The task: find, among 8 crystals of four elements, a crystal whose effective hole mass equals 0.19 mₑ to within 0.02 mₑ. PBEsol calculations in FLEUR MaX-R8.1 handle one candidate at a time. Before these calculations, PBE+D3(BJ) relaxes the crystal structures.

The table below lists the minimum direct gap for each candidate, taken from earlier calculations.

\begin{tabular}{lr}
\hline
candidate & minimum direct gap (eV) \\
\hline
HfSnSe3S (P3m1) & 0.88 \\
LuTlPI (R3m) & 2.26 \\
WMoTe2Se2 (P3m1) & 1.20 \\
InBiTeSe2 (R3m) & 1.09 \\
WMoSe2S2 (P-6m2) & 0.70 \\
LiAuICl (Pmm2) & 1.19 \\
GaInSeS (R3m) & 0.44 \\
BiAsTeSe2 (R3m) & 0.38 \\
\hline
\end{tabular}

Earlier results on crystals of four elements guide the search. In that group, crystals whose minimum direct gap is larger mostly have a larger effective hole mass.

We start with LuTlPI, which gives 0.46 mₑ.

We need a smaller minimum direct gap and take WMoTe2Se2, with 1.20 eV. It returns 1.04 mₑ.

The result for WMoTe2Se2 moves away from the target, against the rule of thumb, so the minimum direct gap is not all that counts. The search continues. We need a smaller minimum direct gap and take GaInSeS, with 0.44 eV. It returns 0.19 mₑ.

The result satisfies the target 0.19 mₑ, so the search ends here. It takes three runs.